Take 11 sheets that contain sulfur. We look for an effective hole mass of 1.1 mₑ, with a tolerance of 0.1 mₑ. We calculate one crystal after another with r2SCAN+D3(BJ) in the unnamed plane-wave code. Earlier calculations already give the band gap for each candidate. The table shows them.

```
candidate           form  band gap (eV)
Hg3AsSe3SI      2 layers          1.540
WMoSe2S2        5 layers          1.032
SnS2            3 layers          1.835
As2Te2S     single layer          1.126
GaInS2      single layer          2.423
WMoSe3S         2 layers          1.172
ZrHf2Te2S4  single layer          0.828
LuBiS2O     single layer          0.988
ZrHf2Se4S2      2 layers          0.998
InSbS           2 layers          1.811
Sn3Se5S     single layer          1.139
```

We can lean on earlier results for sheets that contain sulfur. In those, the effective hole mass is mostly larger where the band gap is larger. So we pick candidates with that in mind.

1. Take SnS2 first. It gives 2.1 mₑ.
2. The result is too high, so the next band gap should be smaller. Hg3AsSe3SI has 1.540 eV. It gives 0.5 mₑ.
3. A linear estimate from the last two points says the band gap should be about 1.651 eV. The closest remaining candidate is InSbS, with 1.811 eV. Its result is 1.0 mₑ.

That result falls inside the tolerance. The search ends here with this crystal, after three runs.